Here the task is to pick, out of 10 crystals that contain iron, one whose density of states near the Fermi level is 0.498 states/eV per atom, within 0.030 states/eV per atom. Each candidate is run separately with revPBE in SIESTA. Structures came from an earlier relaxation with PBE.

Each candidate's mean atomic mass is already available and listed here.

| candidate | mean atomic mass (u) |
|---|---|
| Fe3Co2Ni (P4/mmm) | 57.3 |
| Fe3NiN (Pm-3m) | 48.0 |
| Fe4Co (I4/mmm) | 56.5 |
| MnFeSb2O6 (R3) | 45.0 |
| FeNi3 (Cu3Au type) | 58.0 |
| FeNi6Pt (Fm-3m) | 75.4 |
| ZnCdFeNi (Pmm2) | 73.1 |
| Fe3CoB4 (Imm2) | 33.7 |
| Fe5Pd (P-6m2) | 64.3 |
| MnFe3Co2 (P4/mmm) | 56.7 |

To pick the next candidate, it helps that earlier results for crystals that contain iron show the density of states near the Fermi level mostly rising with the mean atomic mass: a higher mean atomic mass tends to mean a higher density of states near the Fermi level.

First up is FeNi3, which gives 0.714 states/eV per atom.

That is too high, so a crystal with a lower mean atomic mass comes next: Fe3NiN, whose mean atomic mass is 48.0 u. It gives 0.897 states/eV per atom.

Here Fe3NiN breaks the rule of thumb, moving away from the target, so more than mean atomic mass matters. To bring the value down, Fe3CoB4 is next, as its mean atomic mass is lower (33.7 u). The result is 0.518 states/eV per atom.

Close enough: this is the crystal that was wanted.